Calculations with GLLB-SC, carried out in GPAW, were used to determine the pressure at which the minimum direct gap of ScTaO4 (P-4m2) equals 5.232 eV within 0.005 eV. Prior to these calculations, all structures had been relaxed using PBEsol. The search is restricted to the computed settings, namely 0, 2.5, 5, 7.5 and 10 GPa.

A first calculation at 0 GPa gives 5.162 eV. A value that is too low at the outermost setting leaves only one direction open. This was the outcome of the first run, and the search continued with 2.5 GPa, which gave 5.188 eV. A straight line through the last two runs reaches the target at about 6.7 GPa. The nearest available setting is 7.5 GPa, which gives 5.233 eV. This is within the tolerance, and the search ends here.